Goal: a density of states near the Fermi level of 0.53 states/eV per atom (within 0.01 states/eV per atom) for ZrTaGe2 (Pmm2), to be reached by adjusting the strain along [010] under uniaxial stress. All runs used PBEsol in VASP. Runs were possible only at -2.4, -1.6, -0.8 and 0 %.

Started at 0 %. Result: 0.48 states/eV per atom. The result of the first run, made at an end of the range of settings, was too low. That left only the settings on one side. −1.6 % was tried next and gave 0.53 states/eV per atom. This result was close enough to the target of 0.53 states/eV per atom, within the tolerance, and the search was finished.